We have 11 crystals of space group P-3m1 and want the one whose volume per atom is 15.477 Å³, give or take 0.700 Å³. Each candidate is calculated separately with PBEsol+D3(BJ) in GPAW. Here are the candidates with their mean atomic mass, which is known beforehand.

| candidate | mean atomic mass (u) |
|---|---|
| Ag2AuSb | 133.6 |
| BaCa2Sb2 | 92.2 |
| Li6NCl3 | 16.2 |
| Ga3Cu2 | 67.3 |
| BS | 21.4 |
| BaSr2Hg3 | 152.4 |
| CdAg2Au | 131.3 |
| MgH2O2 | 11.7 |
| InAg2Au | 131.9 |
| La2O3 | 65.2 |
| Ag2AuSn | 132.9 |

Earlier results for crystals of space group P-3m1 show that those with a higher mean atomic mass mostly have a larger volume per atom. That is a useful guide when choosing the next candidate.

1. First up is BS, with a volume per atom of 13.025 Å³.
2. Too low. A higher mean atomic mass should help, so La2O3 is next, with a mean atomic mass of 65.2 u, and it gives 15.612 Å³.

So this crystal is the one, found after two runs.